At which biaxial strain in the (11-20) plane does the mean nearest-neighbour distance of TiSiC2 (P3m1) come to 1.9227 Å, within 0.0009 Å? This is found out here by a series of calculations with PBEsol, carried out in CP2K. The choice of settings is limited, since a run can be set up only at -0.8, 0, +0.8 and +1.6 %.

First, the calculation is run at 0 %, giving 1.9183 Å.

A value that is too low has been obtained. As stretching a crystal usually moves its atoms apart, the next run is made at +0.8 %. This run yields 1.9229 Å.

The result is close enough to the target, 1.9227 Å, and no further runs are needed. In total, two runs were made.

By interpolation between the runs, a value of exactly 1.9227 Å is expected at about +0.765 %.